# Dependence of the strain normal to the plane of TiSiC2 (P6_3mc) on biaxial strain in the (11-20) plane

The aim was to find the biaxial strain in the (11-20) plane at which the strain normal to the plane of TiSiC2 (P6_3mc) reached 0.53 %, within 0.10 %. This was determined by calculations with SCAN in VASP. No settings other than -1.6, -0.8, +0.8 and +1.6 % could be used for the runs.

At +1.6 %, the initial calculation yielded -0.80 %. The current value was too low, and because a crystal that is stretched in a plane usually gets thinner across it, the search turned to the side this implied. At -0.8 % the result was 0.57 %. This met the target of 0.53 % within the tolerance, and no further runs were made.